Among 11 films that contain titanium, we searched for one with an ionisation energy of 6.067 eV, within 0.100 eV, calculating one candidate at a time with the unnamed plane-wave code at the r2SCAN+rVV10 level.

For each candidate, the table below gives the mean nearest-neighbour distance obtained in earlier calculations.

```
candidate           crystal structure    film  mean nearest-neighbour distance (Å)
ZrTi3O8(010)                     Cmmm  10.0 Å                               1.9089
KLaTiO4(100)                   P4/nmm   7.6 Å                               2.0891
TiGeO4(100)                      Cmmm  12.8 Å                               1.8458
Ti3Pb2O8(110)                    C2/m   5.3 Å                               1.9198
Cs2TiBr3Cl3(11-20)                R3m  11.1 Å                               2.6740
KLaTi2O6(100)                   I-42m   5.5 Å                               1.9701
TiO2(001)                    I4_1/amd  12.0 Å                               1.9292
HfTiO4(100)                      C2/m  15.4 Å                               1.9403
MgTiO3(0001)                      R-3  18.5 Å                               1.8916
TiSi(100)                        Pnma   6.5 Å                               2.4327
ZrTiO4(100)                      Pmma   7.8 Å                               1.9226
```

Earlier results for films that contain titanium show that those with a larger mean nearest-neighbour distance mostly have a lower ionisation energy. This guides the choice among the candidates. We began with TiSi(100), whose ionisation energy comes out as 3.016 eV. With the result below the target, we turned to TiGeO4(100), whose mean nearest-neighbour distance of 1.8458 Å is smaller, and found 7.942 eV. A linear estimate from the last two results places the target near a mean nearest-neighbour distance of 2.0692 Å. The closest remaining candidate is KLaTiO4(100), with 2.0891 Å. It gives 4.800 eV. On a linear estimate from the two most recent results, the target corresponds to a mean nearest-neighbour distance near 1.9910 Å. The closest remaining candidate is KLaTi2O6(100), at 1.9701 Å. Its result is 5.287 eV. The value lies below the target, and the next candidate, MgTiO3(0001), has a smaller mean nearest-neighbour distance of 1.8916 Å. It yields 6.014 eV. The search therefore ends with this crystal, which is the one that was sought.